We sought, among 11 films with (100) faces that contain phosphorus, a crystal with an ionisation energy of 5.795 eV to within 0.050 eV. Candidates were calculated one after another with PBE using Quantum ESPRESSO. As a starting point, the table below lists the band gap of each candidate as obtained in earlier calculations.

```json
[
  {"candidate": "Mg3PN(100)", "crystal structure": "Pnma", "film": "8.9 Å", "band gap (eV)": 1.0},
  {"candidate": "Al5As2P3(100)", "crystal structure": "–", "film": "8 Å, As at the surface", "band gap (eV)": 1.4},
  {"candidate": "Al4GaAs2P3(100)", "crystal structure": "Imm2", "film": "4.0 Å", "band gap (eV)": 2.1},
  {"candidate": "LiP5(100)", "crystal structure": "Pna2_1", "film": "15.7 Å", "band gap (eV)": 0.8},
  {"candidate": "In5AsP4(100)", "crystal structure": "I-4m2", "film": "8.5 Å", "band gap (eV)": 1.1},
  {"candidate": "Ga3In2P5(100)", "crystal structure": "Imm2", "film": "6.0 Å", "band gap (eV)": 0.7},
  {"candidate": "Al2Ga3P5(100)", "crystal structure": "I-4m2", "film": "3.9 Å", "band gap (eV)": 2.0},
  {"candidate": "Ga2In3As4P(100)", "crystal structure": "Imm2", "film": "6.3 Å", "band gap (eV)": 0.4},
  {"candidate": "AlGa2P3(100)", "crystal structure": "Cmc2_1", "film": "11.6 Å", "band gap (eV)": 1.7},
  {"candidate": "Al5AsP3N(100)", "crystal structure": "–", "film": "8 Å, N at the surface", "band gap (eV)": 1.3},
  {"candidate": "In3SbP2(100)", "crystal structure": "I-4m2", "film": "8.8 Å", "band gap (eV)": 0.6}
]
```

The choice of candidates was guided by earlier results for films with (100) faces that contain phosphorus, in which a larger band gap mostly goes with a higher ionisation energy.

We began with AlGa2P3(100), for which the ionisation energy is 5.541 eV. Since the result is too low, Al2Ga3P5(100), whose band gap is larger at 2.0 eV, was calculated next, giving 5.786 eV. With 5.786 eV, Al2Ga3P5(100) meets the target of 5.795 eV after two runs.